Among 11 crystals that contain nitrogen, I search for a band gap of 1.2 eV within 0.1 eV, using PBEsol in the unnamed code for one candidate after another.

Earlier calculations provide the shortest interatomic distance for each candidate, as follows.

```
candidate  structure  shortest distance (Å)
Be3N2            R3m                  1.646
ZrN        rock salt                  2.276
YN         rock salt                  2.428
SbN        rock salt                  2.462
Sr3BiN         Pm-3m                  2.586
GaN        NiAs type                  2.127
Zr3N4           R-3m                  2.043
AlN         P4_2/mnm                  1.867
Cu3N           Pm-3m                  1.882
W2N            P-3m1                  2.157
BN         rock salt                  1.742
```

Earlier results for crystals that contain nitrogen show that those with a larger shortest interatomic distance mostly have a smaller band gap. I used this to choose among the candidates. Starting with Be3N2, I obtain a band gap of 2.7 eV. The result is too high. I move to a larger shortest interatomic distance and try Zr3N4 (2.043 Å), which gives 1.0 eV. Since the value is below the target, I choose Cu3N, whose shortest interatomic distance is smaller at 1.882 Å. Its result is 0.0 eV. Contrary to the rule of thumb, Cu3N took the value further from the target. The shortest interatomic distance clearly does not decide everything, and I go on. Since the value is below the target, I choose BN, whose shortest interatomic distance is smaller at 1.742 Å. Its result is 1.3 eV. With this result, the search is complete. This is the crystal I was after.